# Selecting from crystals of space group Im-3m on the basis of lattice parameter a

Among 11 crystals of space group Im-3m, we seek one with a lattice parameter a of 6.624 Å to within 0.040 Å, calculating the lattice parameter a with EAM in LAMMPS 22 Jul 2025 for one candidate at a time. For each candidate, the mean atomic mass is available in advance and is shown below.

```
candidate  mean atomic mass (u)
ZrCu4Pd3                   83.1
Zr3Cu4Pd                   79.3
TaAg4W3                   145.5
Au5W3                     192.0
TiMo7                      89.9
Ag5W3                     136.4
Fe7Ni                      56.2
Al4Co3Ni                   42.9
Fe4Co3Pt                   74.4
Ta7Ag                     171.8
Al12CuPt3                  60.8
```

In the case of crystals of space group Im-3m, earlier work shows that a higher mean atomic mass is largely associated with a larger lattice parameter a, and the search is steered accordingly.

We begin with Zr3Cu4Pd, for which the lattice parameter a is 6.300 Å. Since the result lies below the target, the next candidate should have a higher mean atomic mass. The choice is ZrCu4Pd3 (83.1 u), giving 6.111 Å. The calculation for ZrCu4Pd3 runs against the rule of thumb, moving away from the target, so the mean atomic mass cannot be the only guide. We continue with the remaining candidates. With the value too low, a higher mean atomic mass is sought, and TaAg4W3 (145.5 u) is selected. It returns 6.452 Å. A linear estimate from the last two results suggests that the target corresponds to a mean atomic mass near 177.0 u. The nearest remaining candidate is Ta7Ag, with 171.8 u, which yields 6.618 Å. The result agrees with 6.624 Å within the tolerance, so this crystal is the one sought.